**Finding the biaxial strain in the (111) plane that gives Cu2O (Pn-3m) a wanted volume per atom**

Here we search for the biaxial strain in the (111) plane that gives Cu2O (Pn-3m) a volume per atom of 12.892 Å³, within 0.006 Å³, using r2SCAN in VASP 6.6.1. Only the settings -1.5, 0, +1.5 and +3 % are available for runs.

The search begins at 0 %, which gives 12.864 Å³. The value is too low. Since stretching a crystal usually gives it more volume, the next setting to try is +3 %, which gives 12.925 Å³.

A straight line through the last two runs reaches the target at about +1.4 %. The nearest available setting is +1.5 %, which gives 12.890 Å³. This is within the tolerance, so the search stops here.

The runs described above appear below in the same order as they were made.

| strain (%) | volume per atom (Å³) |
|---|---|
| 0 | 12.864 |
| 3 | 12.925 |
| 1.5 | 12.890 |